**Strain along [0001] under uniaxial stress as a control on the minimum direct gap of ScTlMo2O8 (P-3m1)**

This search looks for the strain along [0001] under uniaxial stress that brings the minimum direct gap of ScTlMo2O8 (P-3m1) to 3.468 eV within 0.020 eV. All runs use PBEsol in Quantum ESPRESSO. Only the settings -2.4, -1.2, 0, +1.2 and +2.4 % were available for the runs.

The first run, at -1.2 %, gives 3.415 eV. A second run at 0 % is needed, because the value is too low and one point alone does not show the direction. It gives 3.509 eV. Since the target of 3.468 eV falls between the results for -1.2 % and 0 %, and no setting lies between these two, no run can meet the tolerance. Setting 0 % gives the closest value, 3.509 eV. Interpolating linearly, the target would be reached at about -0.5 %.